The question is which of 8 crystals that contain bismuth reaches an effective electron mass of 0.31 mₑ, give or take 0.02 mₑ. Each candidate gets its own GLLB-SC calculation in GPAW 26.7.0. All structures had already been relaxed with PBEsol before these calculations. Here is the minimum direct gap of each candidate, from earlier calculations:

| candidate | structure | minimum direct gap (eV) |
|---|---|---|
| Li2NbBiO6 | R3 | 3.36 |
| BiSbSe3 | C2 | 1.31 |
| B3BiSbAs | P3m1 | 0.62 |
| TlBiI4 | Cmmm | 1.89 |
| NaBiO3 | R-3 | 3.26 |
| Cs2LiBiBr6 | Fm-3m | 5.18 |
| AlB2BiO6 | C2 | 7.37 |
| NaBiS2 | I4_1/amd | 1.72 |

Here's a helpful pattern: among crystals that contain bismuth, the minimum direct gap and the effective electron mass tend to rise together. A larger minimum direct gap mostly means a larger effective electron mass. Our first calculation is for AlB2BiO6, and it gives 0.95 mₑ. Too high. Next is TlBiI4, whose minimum direct gap is smaller at 1.89 eV, and it gives 0.35 mₑ. Fitting a straight line through the last two results, we'd want a minimum direct gap of roughly 1.52 eV. NaBiS2 comes closest among the rest at 1.72 eV. It gives 0.18 mₑ. If you put the results so far next to the rule that guided the search, the window for minimum direct gap is 1.72 eV to 1.89 eV. That's where the crystal we're after should be. The trouble is that none of the remaining candidates lands there. Our nearest result is for TlBiI4: 0.35 mₑ.